The task is to find the pressure that brings the lattice parameter a of SiGeSn2O8 (Cmmm) to 6.324 Å, within 0.004 Å. Each run is a calculation with PBEsol in VASP 6.6.1. Only the settings 0, 2, 4 and 8 GPa can be computed. Values between them are not available.

The first setting is 2 GPa. It gives 6.342 Å. So far the result is too high. It is known that pressure usually shortens the lattice parameters. The search therefore moves to 8 GPa. The value there is 6.288 Å. A straight line through the last two runs reaches the target at about 4.0 GPa. The nearest available setting is 4 GPa. It gives 6.323 Å. The run at 4 GPa gives 6.323 Å, which meets the target of 6.324 Å. This required three runs.